Problem: which of 14 crystals of space group P4/mmm has a density of 8.5 g/cm³, to within 0.3 g/cm³? We calculate the density with PET-OMat-S in UPET 0.3.1, one candidate at a time. Below is the mean atomic mass of each candidate, known before the search starts.

| candidate | mean atomic mass (u) |
|---|---|
| VFe5Co4 | 56.6 |
| Ga2PdPt | 110.2 |
| Nd2VCrO6 | 48.7 |
| TaCo2Rh | 100.4 |
| Mn5Co4Pd | 61.7 |
| TiTa2Co9 | 78.3 |
| Hf5Co4Ni | 118.7 |
| ReW3 | 184.4 |
| FeAuPd6 | 111.4 |
| LiCdCu6 | 62.6 |
| Cu2PtRh | 106.3 |
| CoNiPt2 | 126.9 |
| Ru4SiGe | 84.2 |
| MgPt2W | 149.6 |

Among crystals of space group P4/mmm, a higher mean atomic mass has so far mostly gone with a higher density. This guides the choice of the next candidate.

Starting with TaCo2Rh, we find a density of 12.8 g/cm³.

That is too high, so the next candidate has a lower mean atomic mass: VFe5Co4, with 56.6 u. It gives 8.1 g/cm³.

Drawing a straight line through the last two results, we expect the target at a mean atomic mass of roughly 60.3 u. We take Mn5Co4Pd (61.7 u) and obtain 8.3 g/cm³.

So this is the crystal we were looking for.